Search for a given elastic constant C11 among crystals that contain titanium

Which of 11 crystals that contain titanium has an elastic constant C11 of 71.9 GPa, within 10.0 GPa? Candidates are calculated one after another with PET-OMat-S in UPET 0.3.1. The table lists the formation energy for each candidate, known from earlier calculations.

| candidate | formation energy (eV/atom) |
|---|---|
| TiAl2Co2 (I4/mmm) | −0.33 |
| Ti4Ni7Ge6 (Im-3m) | −0.51 |
| Ti6GaSn (P-6m2) | −0.30 |
| TiCu (R-3m) | 0.09 |
| TiTa3P4 (Pm-3m) | −0.60 |
| TiAl4Co (R-3m) | −0.04 |
| TiCrCN (R3m) | −0.75 |
| TiFeCoPt (P4mm) | −0.37 |
| TiTaN2 (P-6) | −1.35 |
| Ti3Ta3Al2C4 (P-3m1) | −0.74 |
| HfTiMoN3 (P3m1) | −1.25 |

Among crystals that contain titanium, a higher formation energy has mostly gone with a lower elastic constant C11 in earlier results, and the search uses this to choose. TiTaN2 comes first. Its elastic constant C11 is 441.2 GPa. With the result too high, TiAl4Co is chosen for its higher formation energy of −0.04 eV/atom. It returns 69.8 GPa. With this result, the crystal sought has been found, and the search stops after two runs.